Screening films with (110) faces for a specified ionisation energy

Find, among 12 films with (110) faces, one with an ionisation energy of 4.3 eV within 0.1 eV. Each candidate is calculated in turn with PBE in VASP. From earlier calculations, the candidates have the following values of mean nearest-neighbour distance.

```json
[
  {"candidate": "Cs2PtI2Br4(110)", "crystal structure": "–", "film": "8 Å, I at the surface", "mean nearest-neighbour distance (Å)": 2.82},
  {"candidate": "BP(110)", "crystal structure": "zinc blende", "film": "8.0 Å", "mean nearest-neighbour distance (Å)": 1.93},
  {"candidate": "GaSb(110)", "crystal structure": "–", "film": "11 Å, Sb at the surface", "mean nearest-neighbour distance (Å)": 2.68},
  {"candidate": "ZrSiO4(110)", "crystal structure": "I4_1/amd", "film": "4.7 Å", "mean nearest-neighbour distance (Å)": 1.74},
  {"candidate": "Pb2TeS(110)", "crystal structure": "P4/mmm", "film": "6.3 Å", "mean nearest-neighbour distance (Å)": 2.87},
  {"candidate": "LiAgF2(110)", "crystal structure": "I-42d", "film": "7.3 Å", "mean nearest-neighbour distance (Å)": 1.92},
  {"candidate": "SnPbTe2(110)", "crystal structure": "P4/mmm", "film": "19.4 Å", "mean nearest-neighbour distance (Å)": 3.12},
  {"candidate": "SrCO3(110)", "crystal structure": "Pnma", "film": "5.6 Å", "mean nearest-neighbour distance (Å)": 1.52},
  {"candidate": "AlP(110)", "crystal structure": "zinc blende", "film": "17.4 Å", "mean nearest-neighbour distance (Å)": 2.37},
  {"candidate": "SnTe(110)", "crystal structure": "rock salt", "film": "13.6 Å", "mean nearest-neighbour distance (Å)": 3.02},
  {"candidate": "Al2O3(110)", "crystal structure": "C2/m", "film": "5.7 Å", "mean nearest-neighbour distance (Å)": 1.78},
  {"candidate": "SiO2(110)", "crystal structure": "rutile", "film": "9.0 Å", "mean nearest-neighbour distance (Å)": 1.75}
]
```

Earlier results for films with (110) faces show mean nearest-neighbour distance and ionisation energy mostly moving in opposite directions: a larger mean nearest-neighbour distance, a lower ionisation energy. The next candidate is chosen accordingly.

Candidate 1 is ZrSiO4(110), which gives 7.8 eV. Since the value is too high, SnTe(110) follows, its mean nearest-neighbour distance being larger at 3.02 Å. It yields 4.5 eV. By a straight line through the last two points, the target needs a mean nearest-neighbour distance near 3.10 Å. SnPbTe2(110), with 3.12 Å, is closest among the rest and yields 4.3 eV. This crystal meets the tolerance and ends the search.